To find the pressure that brings the lattice parameter c of TiNi2RuSi8 (P2/m) to 7.4454 Å (tolerance 0.0040 Å), we ran a series of r2SCAN calculations in VASP. Only the settings 0, 2, 4 and 6 GPa are accessible in the present set of runs.

Our initial setting of 0 GPa gives 7.5045 Å. At this stage the result was too high. It is known that pressure usually shortens the lattice parameters, so 2 GPa was chosen next, giving 7.4751 Å. From a straight line through the two most recent points, the target lies at roughly 4.0 GPa. At 4 GPa, the closest setting available, we obtain 7.4470 Å. The result agrees with the target of 7.4454 Å within the tolerance, so the search stopped here.

A full record of the runs, kept in the order of execution, is given in the table below.

| pressure (GPa) | c (Å) |
|---|---|
| 0 | 7.5045 |
| 2 | 7.4751 |
| 4 | 7.4470 |